For MgGeN2 (P3m1), the question is which pressure gives a minimum direct gap of 0.527 eV, within 0.010 eV. Calculations with PBE, run in FLEUR MaX-R8.1, are used to answer it. Before these calculations, the structures had been relaxed with another method, PBEsol. The runs were limited to 0, 2, 4, 6 and 8 GPa, and any answer has to be chosen from among these settings.

We begin at 0 GPa, where the calculation gives 0.271 eV. Run one used an extreme setting and fell short of the target. With only one direction left to try, 2 GPa came next and gave 0.338 eV.

A linear estimate from the last two results puts the target near 7.6 GPa. We run the closest available setting, 8 GPa, and obtain 0.528 eV. This is within the tolerance, so the search ends here.

For reference, the runs described in this section are listed below in the order they were performed.

| pressure (GPa) | minimum direct gap (eV) |
|---|---|
| 0 | 0.271 |
| 2 | 0.338 |
| 8 | 0.528 |